# Matching a target minimum direct gap within crystals that contain arsenic

This section identifies a crystal among 13 crystals that contain arsenic whose minimum direct gap equals 1.4 eV within 0.1 eV. Each candidate is calculated in turn with PBE in GPAW. Before computing these values, we optimize the structures with PBEsol.

The following table gives the known mean atomic mass of each candidate.

```
candidate,structure,mean atomic mass (u)
Ga4InAs5,I-4,76.83
RbKY2Cd2As4,Cm,82.69
Si2As3PO14,P1,26.79
AlGaSbAs,P3m1,73.35
Zn2AsI,P3m1,83.15
Al5GaAs6,P3m1,54.51
In5As2P3,Imm2,81.69
Al2SbAs,F-43m,62.66
Al2BAs3,P3m1,48.26
Al5InAs4P2,Pmm2,50.95
Al4AsP3,Amm2,34.47
FeAsCl,Pmn2_1,55.41
AlIn2As3,P3m1,80.23
```

The choice of candidates follows a trend seen in earlier results for crystals that contain arsenic. In these, a higher mean atomic mass usually comes with a smaller minimum direct gap.

The first candidate is In5As2P3, whose minimum direct gap comes out at 0.2 eV. The result lies below the target, which points to Al5InAs4P2 with its lower mean atomic mass of 50.95 u. It yields 1.4 eV. This makes it the crystal sought, and the search stops here.